For LaGa2Rh3 (P6/mmm), the biaxial strain in the (0001) plane is sought at which the strain normal to the plane equals 0.94 %, with a tolerance of 0.20 %. The values are obtained from calculations with MACE-MPA-0 in MACE 0.3.16. Results can be obtained at -2, -1, +1 and +2 %, and at no other settings.

The first run, at +2 %, gives -1.68 %. It is known that a crystal that is stretched in a plane usually gets thinner across it. As the value at this stage is too low, the search proceeds to +1 %, which gives -0.85 %. A linear estimate based on the last two results places the target near -1.2 %. The run is therefore made at -1 %, the closest available setting, and yields 0.84 %. The target is thereby reached within the tolerance, and the search closes after three runs.